## Identification of a crystal with a specified Young's modulus among crystals of space group Imm2

It is asked which of 16 crystals of space group Imm2 has a Young's modulus of 415 GPa, within 3 GPa. The Young's modulus is calculated with PBE in VASP for one candidate at a time.

Earlier calculations provide the mean nearest-neighbour distance for every candidate. These values are collected in the following table.

```
candidate	mean nearest-neighbour distance (Å)
AlGa2As3	2.4834
AlGa4SbAs4	2.5155
Al2GaAsP2	2.3988
AlGa2Sb3	2.6906
Al2B3PN4	1.7599
Al5P4N	2.1981
Ga5Sb2As2P	2.4874
AlGa2P3	2.3819
AlGa2Sb2As	2.6032
Al4GaAs2P3	2.4027
Zn2CdTeS2	2.4708
Al2CuAg	2.6608
MgZn4Te4Se	2.6457
Si3Ge2Sn	2.4621
Cd2HgTe3	2.8693
AlGa4P5	2.3816
```

The choice is guided by a trend seen in earlier results for crystals of space group Imm2: among them, a larger mean nearest-neighbour distance mostly goes with a lower Young's modulus. As the first candidate, AlGa4P5 is taken. Its Young's modulus comes out as 124 GPa. To raise the result, a crystal with a smaller mean nearest-neighbour distance is required, and Al2B3PN4, with 1.7599 Å, is selected. It gives 413 GPa. This crystal meets the target of 415 GPa within the tolerance and is thus the one that was sought. The search required two runs.